# Searching over the biaxial strain in the (0001) plane for a wanted in-plane stress in TaNb5N6 (P-62m)

We look for the biaxial strain in the (0001) plane that brings the in-plane stress of TaNb5N6 (P-62m) to 5.13 GPa (tolerance 1.00 GPa), calculating with PBEsol in Quantum ESPRESSO 7.5. The choice is limited to -1.6, -0.8, +0.8 and +1.6 %. Settings in between can't be run.

The first run, at −0.8 %, gives −6.21 GPa. We are too low at the moment. Since more stretching needs more tensile stress, +1.6 % is the sensible next step. It comes out at 11.17 GPa.

A straight line through the last two runs reaches the target at about +0.77 %. The nearest available setting is +0.8 %, which gives 5.77 GPa. That matches 5.13 GPa within the tolerance, so no more runs are needed.